# Crystals that contain oxygen: selection by minimum direct gap

Search among 10 crystals that contain oxygen for a minimum direct gap of 4.500 eV (tolerance 0.100 eV). Each candidate run separately, r2SCAN in GPAW. Candidates with their formation energy, as calculated before:

\begin{tabular}{lr}
\hline
candidate & formation energy (eV/atom) \\
\hline
BaScNbPbO6 (R3) & -2.97 \\
ZnGeO3 (R-3) & -1.76 \\
SrHfO3 (cubic perovskite) & -3.61 \\
ScNbSi2O8 (I-4m2) & -3.11 \\
WTeO6 (Cmmm) & -1.64 \\
AlSbO4 (P3\_121) & -2.07 \\
MgHfCdGeO6 (R3) & -2.50 \\
Zr3HfO8 (C2/m) & -3.72 \\
LaTiNO2 (I2\_12\_12\_1) & -2.98 \\
CaCu2O2 (I4\_1/amd) & -1.51 \\
\hline
\end{tabular}

Earlier results for crystals that contain oxygen show that a higher formation energy mostly goes with a smaller minimum direct gap. This guides the choice of candidates here. The first candidate, CaCu2O2, gives 1.684 eV. Below target, so lower formation energy next: SrHfO3, formation energy −3.61 eV/atom, gives 4.650 eV. Too high, so the search moves to a higher formation energy. ScNbSi2O8, with −3.11 eV/atom, gives 3.547 eV. Search closed without a match. From the results so far and the rule guiding the search, the wanted crystal should have a formation energy between −3.61 eV/atom and −3.11 eV/atom. None of the untried candidates falls in that range. Closest result: SrHfO3, at 4.650 eV. Stopped after three runs.